## Selecting from crystals that contain sulfur by maximum atomic spin moment

Among 10 crystals that contain sulfur, we look for a maximum atomic spin moment of 1.650 μB, to within 0.100 μB, running LDA in GPAW for one candidate after another. Prior to these calculations, PBEsol was used to relax the structures.

From earlier calculations, each candidate has a known density of states near the Fermi level:

```
candidate          DOS within 0.2 eV of the Fermi level (states/eV per atom)
La2MnNiS6 (Fm-3m)                                                        0.3
BaMnS3 (P6_3/mmc)                                                        0.4
MnHgSeS (P3m1)                                                           0.2
MnS (NiAs type)                                                          0.4
Mn2Co3S2 (R-3m)                                                          0.8
CrMoGe2S2 (P2/m)                                                         0.7
NaVS2 (R3m)                                                              1.1
Co3PtGeS2 (R-3m)                                                         1.1
BaVS3 (P6_3/mmc)                                                         0.7
La2TiMnS6 (Fm-3m)                                                        0.5
```

Guiding the choice is a trend from earlier results for crystals that contain sulfur: those with a higher density of states near the Fermi level mostly have a smaller maximum atomic spin moment.

A first calculation, for MnHgSeS, returns 4.083 μB. Above target, so the search moves to a higher density of states near the Fermi level: Mn2Co3S2 at 0.8 states/eV per atom gives 3.369 μB. That is too high, so a crystal with a higher density of states near the Fermi level is next: NaVS2, whose density of states near the Fermi level is 1.1 states/eV per atom. It gives 1.694 μB. The search ends here, after three runs: this crystal meets the target, 1.650 μB.